Finding the thickness of a film with (110) faces that gives NiPt (P4/mmm) a chosen mean nearest-neighbour distance

We want to know at which thickness of a film with (110) faces the mean nearest-neighbour distance of NiPt (P4/mmm) comes to 2.5682 Å, allowing a deviation of 0.0004 Å. Calculations with EAM in LAMMPS give the answer. You may choose only among 5.7, 7.6, 9.5 and 11.4 Å, since no other settings can be run.

The search begins with a run at 11.4 Å, which gives 2.5695 Å.

The first run used a setting at one end of the range, and its value came out too high. Only settings on one side remain, so the next run uses 7.6 Å. It gives 2.5620 Å.

The target lies between the results at 7.6 Å and 11.4 Å, so the next run is at 9.5 Å, between the two. It gives 2.5684 Å.

After three runs, we have our answer: at 9.5 Å, the value is 2.5684 Å.